Matching a target maximum zone-centre phonon frequency without LO shift within crystals of space group P3m1

Which of 13 crystals of space group P3m1 has a maximum zone-centre phonon frequency without LO shift of 697 cm⁻¹, within 20 cm⁻¹? The maximum zone-centre phonon frequency without LO shift is calculated with PBEsol in the unnamed code, one candidate at a time. Values of bulk modulus, known from earlier calculations, are as follows for each candidate.

| candidate | bulk modulus (GPa) |
|---|---|
| LiCuIBr | 28.7 |
| WMoC | 312.6 |
| In2SbAs | 47.9 |
| ZrHf2CN2 | 262.6 |
| ZrTiVN3 | 293.2 |
| MgZn3Te2Se2 | 50.7 |
| ZrHfCN | 249.5 |
| Ga2SbAsN2 | 89.7 |
| TaNb4CN4 | 330.5 |
| GaCuAg | 113.7 |
| GaIn2As3 | 58.6 |
| Ta3MoN2 | 286.1 |
| TiNbB | 145.5 |

Among crystals of space group P3m1, earlier results show a common trend: the higher the bulk modulus, the higher the maximum zone-centre phonon frequency without LO shift, in most cases. This trend directs the search. First, GaCuAg is calculated, with a maximum zone-centre phonon frequency without LO shift of 209 cm⁻¹. Since the value falls short of the target, we turn to a crystal with a higher bulk modulus, TaNb4CN4 (330.5 GPa). Its result is 685 cm⁻¹. This matches the target of 697 cm⁻¹ within the tolerance. The crystal sought has been found.